# Zn3Cd3Te5S (Cm): matching a target mean nearest-neighbour distance by varying the biaxial strain in the (001) plane

The question was at which biaxial strain in the (001) plane the mean nearest-neighbour distance of Zn3Cd3Te5S (Cm) reached 2.588 Å, within 0.001 Å. We answered it with PET-OMAD-S calculations in UPET 0.3.1. The available settings were -1.5, -1, -0.5 and 0 %. No others could be used.

We started at 0 %. The result was 2.594 Å. The current value was too high. The next step followed from the fact that stretching a crystal usually moves its atoms apart. We chose -1 %. It gave 2.582 Å. A straight line through the last two runs reached the target at about -0.50 %. The nearest available setting was -0.5 %. It gave 2.588 Å. The target was 2.588 Å, and this result fell within the tolerance. The search ended.